# Band gap of AlGa4Sb3AsP (Cm) and the strain along [001] under uniaxial stress required for a given value

The task is to find the strain along [001] under uniaxial stress at which AlGa4Sb3AsP (Cm) has a band gap of 0.182 eV, to within 0.020 eV. The answer is sought through PBE calculations in the unnamed code. Calculations are available at the following settings only: -3, -1.5, 0 and +3 %.

A first run at -3 % gives 0.344 eV. At the extreme setting used first, the value was too high. This leaves only the settings on one side to be tried. The run at -1.5 % gives 0.285 eV.

The straight line through the two most recent results meets the target at about +1.1 %. The nearest possible setting is 0 %, and it gives 0.177 eV. This falls within the tolerance of the target, so the search ends.